### Screening crystals of space group Cmmm for a target volume per atom

Which of 11 crystals of space group Cmmm reaches a volume per atom of 15.583 Å³, within 0.100 Å³? To answer this, the volume per atom is computed with PET-OMat-S in UPET for one candidate at a time. The following table lists the known mean atomic mass of each candidate.

```
candidate	mean atomic mass (u)
HfTa4NbC6	89
InMoO4	46
MnFe2Ni2Pt3	109
TaV4RuO12	38
Ta3BeGa	124
ZrHf2TiN4	69
BiVO4	54
GdCo2Ni3	75
NbMoSi4	50
TaNb3O8	49
CoNiPdPt	105
```

Earlier results for crystals of space group Cmmm indicate that a higher mean atomic mass mostly goes with a larger volume per atom, and the workflow uses this to choose among the candidates.

1. Beginning with TaNb3O8, the workflow obtains a volume per atom of 12.235 Å³.
2. This is too low, so the next candidate should have a higher mean atomic mass. The choice is MnFe2Ni2Pt3, whose mean atomic mass is 109 u, and it gives 13.408 Å³.
3. With the last result too low, Ta3BeGa is chosen next for its higher mean atomic mass of 124 u. Its calculation gives 15.526 Å³.

With this value the crystal meets the requirement, and no further candidates need to be calculated.